To find which of 10 crystals of space group Cmc2_1 has a Debye temperature of 157.9 K within 10.0 K, I calculated the Debye temperature for one candidate at a time with SevenNet-0 in SevenNet 0.13.0.

From earlier calculations we already know the volume per atom of each candidate:

| candidate | volume per atom (Å³) |
|---|---|
| TaGaO4 | 13.0 |
| Si2P2S | 20.1 |
| Co3Rh | 11.7 |
| Ge2N2O | 14.3 |
| Ti2N2O | 16.5 |
| Ag2CS3 | 20.7 |
| Ti2SN2 | 18.6 |
| LaSbO4 | 14.1 |
| Sr2MgSb2 | 34.7 |
| NbSbO5 | 14.7 |

For crystals of space group Cmc2_1, previous results suggest that the volume per atom and the Debye temperature tend to move in opposite directions. So a candidate with a larger volume per atom is likely to have a lower Debye temperature.

1. For Co3Rh, the first one tried, the Debye temperature is 353.4 K.
2. To bring the value down, the next candidate needs a larger volume per atom. That is Ag2CS3, with 20.7 Å³, which gives 158.1 K.

So this crystal is the one, found after two runs.